The task is to identify which of 12 crystals that contain tungsten reaches a density of states near the Fermi level of 0.64 states/eV per atom within 0.03 states/eV per atom. Calculations with PBEsol in CP2K 2026.2 treat one candidate at a time. The geometries had been optimized with PBE prior to the calculations reported here. Each candidate's mean atomic mass is known in advance and appears in the following table.

| candidate | structure | mean atomic mass (u) |
|---|---|---|
| Al5CuW2 | P4/mmm | 70.77 |
| TaWN2 | Imm2 | 98.20 |
| PdWGe | P-62m | 120.96 |
| TiW2 | Fmmm | 138.52 |
| AlRuW | P3m1 | 103.96 |
| AlWN2 | P6_3/mmc | 59.71 |
| TaAl5CuW | P4/mmm | 70.41 |
| ZrWN2 | P4/mmm | 75.77 |
| Cr3Ga2W3 | Pmm2 | 105.87 |
| TaW | Cmmm | 182.39 |
| TaWCN | Pmm2 | 97.70 |
| Nb4WCN4 | R3m | 62.35 |

Among crystals that contain tungsten, a higher mean atomic mass mostly goes with a higher density of states near the Fermi level, according to earlier results. The search makes use of this.

The search starts with Nb4WCN4, whose density of states near the Fermi level comes out as 0.43 states/eV per atom.

Because the result is too low, TaWN2 is calculated next. Its mean atomic mass of 98.20 u is higher, and it yields 0.37 states/eV per atom.

The result for TaWN2 moved away from the target, against the rule of thumb, so the mean atomic mass does not account for everything. The search continues. To raise the value, the next candidate is TiW2, with a higher mean atomic mass of 138.52 u. Its result is 1.01 states/eV per atom.

A straight line through the previous two results reaches the target at a mean atomic mass of about 115.21 u. Calculating PdWGe, the closest remaining candidate at 120.96 u, gives 0.69 states/eV per atom.

The last two results, joined by a straight line, point to a mean atomic mass of about 118.22 u. Cr3Ga2W3, with 105.87 u, is the closest remaining candidate and gives 0.63 states/eV per atom.

This is the crystal that was looked for, and the search ends.